The target for Co2NiRu2Si10 (R3m) is a mean nearest-neighbour distance of 2.3404 Å, within 0.0007 Å. The setting to find is the biaxial strain in the (0001) plane, and PBEsol calculations in VASP are used for it. The choice is limited to 0, +1, +2 and +3 %. Settings in between can't be run.

Run one is at 0 % and yields 2.3298 Å. So far the result is too low. We know that stretching a crystal usually moves its atoms apart. That points to +1 %, which gives 2.3362 Å. Drawing a straight line through the last two results gives roughly +1.7 %. The nearest setting we can use is +2 %, and it gives 2.3407 Å. Close enough to the target of 2.3404 Å. The search ends after three runs.